# Screening crystals that contain carbon for a target Fermi velocity

The aim of this search is to find which of 9 crystals that contain carbon has a Fermi velocity of 2.53 ×10⁵ m/s, within 0.10 ×10⁵ m/s. The Fermi velocity is calculated for one candidate at a time with AM05 in Quantum ESPRESSO. The geometries were not relaxed in the present calculations. They had been relaxed earlier with PBEsol. The mean atomic mass of each candidate is already known and is listed in the following table.

```
candidate,structure,mean atomic mass (u)
VFeC,P3m1,39.60
NbVC2,P4/mmm,41.97
TaMoCN,R3m,75.73
TaNbCN,R3m,74.97
TiRuCN,P3m1,43.74
ZrVC2,P4/mmm,41.55
TiVCN,P4/mmm,31.21
TiNbCN,P3m1,41.70
TaVC2,P4/mmm,63.98
```

The choice among the candidates draws on earlier results for crystals that contain carbon, in which those with a higher mean atomic mass mostly also have a higher Fermi velocity. The search started from VFeC, for which the calculated Fermi velocity is 2.23 ×10⁵ m/s. Since the value falls short of the target, the next candidate was chosen with a higher mean atomic mass. This is TiNbCN, at 41.70 u, and the result was 2.49 ×10⁵ m/s. This crystal meets the requirement, and the search is accordingly closed.